## Search for the share of As replaced by P at which YAs (rock salt) reaches a set maximum zone-centre vibration frequency

Using UPET 0.3.1 with PET-OMAD-S, I determine at which share of As replaced by P the maximum zone-centre vibration frequency of YAs (rock salt) is 235.0 cm⁻¹, to within 4.0 cm⁻¹. The protocol allows runs at 0, 25, 50, 75 and 100 % and at no other settings.

I begin with a run at 100 % and obtain 284.8 cm⁻¹. 75 % is my second choice: the first run sat at one end of the available settings and returned a value that was too high, so the remaining options all lie on one side. The run with 75 % gives 261.9 cm⁻¹. Drawing a straight line through the last two runs puts the target at roughly 46 %. I take 50 %, the nearest available, and get 246.4 cm⁻¹. From a straight line through the last two results, I expect the target near 32 %. At 25 %, the nearest setting I can use, the result is 233.0 cm⁻¹. This is within the tolerance, so I stop here.